**Adjusting the biaxial strain in the (10-10) plane to reach a set maximum zone-centre phonon frequency without LO shift in TiS (NiAs type)**

Using PBEsol in the unnamed code, we determined the biaxial strain in the (10-10) plane required for the maximum zone-centre phonon frequency without LO shift of TiS (NiAs type) to equal 372.8 cm⁻¹ within 2.0 cm⁻¹. Runs are available at -2.4, -1.6, -0.8 and 0 % and at no other settings.

The first calculation, at -0.8 %, gave 369.7 cm⁻¹. The value is too low, and one point alone does not indicate the direction of the trend. A second run at -2.4 % gave 385.3 cm⁻¹. As the target lies between the values at -2.4 % and -0.8 %, a calculation at -1.6 % followed. This gave 377.5 cm⁻¹. Although the target of 372.8 cm⁻¹ is bracketed by the results for -1.6 % and -0.8 %, two neighbouring settings, neither lies within the tolerance, so the search stops without a match. The closest result is 369.7 cm⁻¹, obtained with -0.8 %. Interpolating linearly, the target would be reached at roughly -1.12 %.